Among 13 crystals that contain silicon, one with a minimum direct gap of 4.91 eV, within 0.20 eV, is sought. The minimum direct gap is calculated for one candidate at a time at the r2SCAN+rVV10 level with VASP.

For each candidate, the mean nearest-neighbour distance obtained in earlier calculations is summarised in the table below.

```
candidate     structure  mean nearest-neighbour distance (Å)
SiGe3              C2/m                                2.410
Si2GeO6              C2                                1.631
SiSnC2            P-6m2                                1.945
CrSi2            P6_422                                2.450
SiC2N4            Pn-3m                                1.269
SiSnC2            P-4m2                                1.981
SiGe3              Imm2                                2.395
Si3Ge4Sn            R3m                                2.421
Si11Ge3            Imm2                                2.367
Si3Ge4Sn          P-43m                                2.443
Mg2Si      antifluorite                                2.736
OsSi              P2_13                                2.376
SiGe               Pmm2                                2.378
```

Earlier results for crystals that contain silicon show that a larger mean nearest-neighbour distance mostly goes with a smaller minimum direct gap, and this trend is used to guide the choice of candidates. Calculation of the first candidate, Mg2Si, gives 2.46 eV. A smaller mean nearest-neighbour distance is sought next because the value is too low, and Si11Ge3, with a mean nearest-neighbour distance of 2.367 Å, gives 0.63 eV. The value obtained for Si11Ge3 does not follow the expected trend, suggesting that factors other than mean nearest-neighbour distance play a role. Further candidates are calculated. A smaller mean nearest-neighbour distance is sought next because the value is too low, and SiC2N4, with a mean nearest-neighbour distance of 1.269 Å, gives 4.80 eV. This crystal is therefore the one sought, and the search was ended after three runs.